**AlGaIn2As4 (P3m1): the pressure needed for a target minimum direct gap**

The aim is the pressure at which the minimum direct gap of AlGaIn2As4 (P3m1) comes to 0.83 eV, within 0.02 eV. The runs use HSE06 in VASP. Before these calculations, all structures had been relaxed with PBEsol. Only the settings 0, 1.5, 3 and 6 GPa can be computed.

At 3 GPa, the first run yields 1.05 eV. The value lies above the target. With one point the direction is unknown, so a second run follows at 0 GPa, giving 0.82 eV. This matches the target within the tolerance. The search ends here, after two runs.